Selecting among crystals of three elements by formation energy

Which of 11 crystals of three elements has a formation energy of -1.00 eV/atom, within 0.10 eV/atom? Calculations in SIESTA 5.4.2 with LDA answer this, one candidate after another.

The volume per atom of every candidate is known from earlier calculations. It is shown below.

| candidate | structure | volume per atom (Å³) |
|---|---|---|
| HfPbO3 | cubic perovskite | 13.568 |
| GaIn6Sb7 | R3 | 33.102 |
| Hf2W3N5 | I4/mmm | 10.418 |
| TiAlIr2 | P4/mmm | 13.875 |
| TaAlO4 | C2/m | 11.496 |
| InAgSe2 | I4_1/amd | 21.476 |
| Nb4AsP3 | P1 | 15.782 |
| VNiPt | Imm2 | 12.355 |
| Ca3CS | Pm-3m | 21.814 |
| CdSnP2 | I-42d | 24.689 |
| LiTeH | Pmc2_1 | 21.112 |

Earlier results for crystals of three elements show a pattern. Those with a larger volume per atom mostly have a higher formation energy. This guides our choice among them.

HfPbO3 is the first candidate. It gives a formation energy of -2.95 eV/atom. This is below the target. A larger volume per atom should help. CdSnP2 has a volume per atom of 24.689 Å³, and its result is -0.06 eV/atom. By a straight line through the last two results, the target lies near a volume per atom of 21.072 Å³. We take LiTeH, whose volume per atom of 21.112 Å³ is closest among those left. It gives -0.47 eV/atom. A linear estimate from the last two results points to a volume per atom of about 16.488 Å³. The closest remaining candidate is Nb4AsP3, with 15.782 Å³. Its result is -1.02 eV/atom. The value for Nb4AsP3 is -1.02 eV/atom. This meets the target of -1.00 eV/atom.